At what pressure does the volume per atom of WMo3S8 (Pmm2) come to 16.9 Å³, within 0.1 Å³? Calculations with PBE+D3(BJ) in VASP answer this. The available settings are limited to 0, 1.5, 3 and 4.5 GPa.

We start at 0 GPa and get 17.3 Å³. Our current value is too high, and pressure lowers the volume per atom. The search therefore moves to 3 GPa, which gives 16.5 Å³.

The last two runs, joined by a straight line, put the target at roughly 1.5 GPa. At 1.5 GPa, the closest setting to that, the result is 16.9 Å³. The result falls within the tolerance, so the search is finished after three runs.